### Adjusting thickness of a film with (100) faces to reach a set mean nearest-neighbour distance for NiPdSi2 (Pmn2_1)

Task: find the thickness of a film with (100) faces at which the mean nearest-neighbour distance of NiPdSi2 (Pmn2_1) reaches 2.277 Å, within 0.001 Å. Calculations use PBEsol in the unnamed plane-wave code. The search is confined to 5.1, 6.8, 8.5 and 10.2 Å, since runs are possible at these settings only.

A first run at 6.8 Å gives a value of 2.282 Å. Above target. A run at 5.1 Å is added to determine the direction and returns 2.277 Å. This meets the target: at 5.1 Å the value is 2.277 Å, after two runs.